### Locating the pressure at which Ti4Mo2CN (P-3m1) attains a prescribed lattice parameter a

We ask what pressure brings the lattice parameter a of Ti4Mo2CN (P-3m1) to 2.9058 Å, allowing a deviation of 0.0020 Å. The answer is sought through calculations with PET-MAD-S 1.6 in UPET. Only the settings 0, 2, 4 and 8 GPa are open to calculation, which means that the value in question has to be located within this fixed set.

The search opens with a run at 4 GPa, which gives 2.9249 Å.

It is known that pressure usually shortens the lattice parameters. With the current value too high, this fixes the side on which the search must continue, and the run with 8 GPa returned 2.9070 Å.

The result falls within the tolerance of the target, and the search is complete after two runs.